Let's find, for La2SeO2 (P-3m1), the biaxial strain in the (10-10) plane at which the density is 6.386 g/cm³, allowing 0.005 g/cm³ either way. The calculations are done with PBEsol in VASP. Our options for the calculation are -0.5, 0, +0.5 and +1 %. Any answer has to be one of these.

At 0 %, the first calculation comes out at 6.421 g/cm³. So far the result is too high. We know that stretching a crystal usually lowers its density. That points us to +1 %, which comes out at 6.351 g/cm³. A linear estimate from the last two runs points to about +0.50 %. Taking the nearest available setting, +0.5 %, we get 6.385 g/cm³. So we are within the tolerance of the target and can stop here.